Among 13 crystals of space group C222, one with a formation energy of -0.522 eV/atom within 0.100 eV/atom is sought. SevenNet-l3i5 calculations in SevenNet 0.13.0 treat one candidate at a time. Known volume per atom of the candidates, from earlier calculations:

```
candidate	volume per atom (Å³)
ZrHf2TaSi8	15.79
CoCuSn8	23.75
AgAuPb8	29.67
Cr2MoSi6	12.51
Hf2CoNi3Si4	13.59
TiCr2Si6	12.70
TiC2O6	11.42
Hf2SiGeO8	12.04
TiSi3O8	9.47
AlPd2Ge	15.73
CuAuSn8	25.47
ZrTi2NbO8	13.06
InPd2Ge	17.59
```

In earlier results for crystals of space group C222, those whose volume per atom is larger mostly have a higher formation energy. The selection follows this rule, restricted to crystals of space group C222.

A first calculation for TiC2O6 yields -1.524 eV/atom. This is too low, so a crystal with a larger volume per atom is next: InPd2Ge, with 17.59 Å³. It gives -0.238 eV/atom. A linear estimate through the last two points gives a volume per atom of about 16.23 Å³, so ZrHf2TaSi8, at 15.79 Å³, is next. It yields -0.537 eV/atom. This crystal is the one sought, and the search ends after three runs.